Using r2SCAN in VASP 6.6.1, I searched for the biaxial strain in the (001) plane at which the calculated minimum direct gap of CdAgPO4 (Cmcm) equals 2.33 eV to within 0.01 eV. I took the crystal structures from earlier relaxations performed with PBEsol. Calculations can be carried out only at the following settings: -1.5, -1, -0.5 and 0 %.

I began at 0 % and obtained 2.29 eV. My first run, at an end of the range of settings, fell short of the target. With every remaining setting on one side of it, I continued with -1 % and obtained 2.36 eV. The last two runs, joined by a straight line, point to about -0.57 %. At -0.5 %, the closest available setting, I obtained 2.33 eV. The result agrees with the target within the tolerance, and the search was complete after three runs.